The question is which of 12 crystals that contain barium reaches a formation energy of -0.7619 eV/atom, give or take 0.1000 eV/atom. Each candidate gets its own PBE calculation in VASP.

For each candidate, the volume per atom is already known from earlier calculations, as shown in the table.

```
candidate,volume per atom (Å³)
BaHf2PbO6 (P4/mmm),14.58
BaZrRuPbO6 (P4mm),14.08
Ba2HfCrO6 (P4/mmm),13.67
BaSrHfTaO6 (F-43m),14.08
Ba2Ge2SO5 (Pmm2),16.13
Ba2NaOsO6 (Fm-3m),14.63
Ba2LaNbSe6 (C2/m),31.26
BaCaTi2O6 (Cmcm),12.34
BaTaO3 (cubic perovskite),14.08
Ba4Hf5PbO15 (P4/mmm),14.66
Ba2SnPbAs2I2 (Pmm2),51.09
BaSrInBiSe6 (F-43m),31.87
```

So to pick the next candidate, we lean on what earlier results show for crystals that contain barium: those with a larger volume per atom mostly have a higher formation energy.

First up is BaTaO3: -2.8959 eV/atom. Too low. Next is BaSrInBiSe6, whose volume per atom is larger at 31.87 Å³, and it gives -0.7062 eV/atom. That's within the tolerance of the target, so we have found our crystal.